For InHO2 (Pmn2_1), we seek the strain along [001] under uniaxial stress at which the density comes to 5.84 g/cm³ within 0.01 g/cm³, using PET-OMat-S calculations in UPET. Calculations are available only at -3, -1.5, 0, +1.5 and +3 %, so the answer must be chosen from these settings.

In the first run, at 0 %, the value obtained is 5.87 g/cm³. It is known that stretching a crystal usually lowers its density. The present value is too high, so the search moves to +1.5 % and obtains 5.84 g/cm³. The result is within the tolerance, which ends the search after two runs.